The aim is to find the uniaxial strain along z at which MgTe (wurtzite) has a band gap of 2.24 eV, to within 0.01 eV. I use PBE in the unnamed code. Available settings: 0, +0.6, +1.2, +1.8, +2.4 and +3 %. Calculations at other settings are not possible.

My first run is at 0 %. It gives 2.37 eV. My first run used the setting at one end of the range, and its result came out too high. That leaves only settings on one side, so I ran +0.6 % next, which gives 2.34 eV. The linear estimate from the last two runs is about +2.60 %. I run the closest setting, +2.4 %, and get 2.21 eV. Fitting a straight line to the last two runs, I expect the target near +1.98 %. The run at +1.8 %, the nearest option, gives 2.25 eV. This result lies within the tolerance of the target, and I stop after four runs.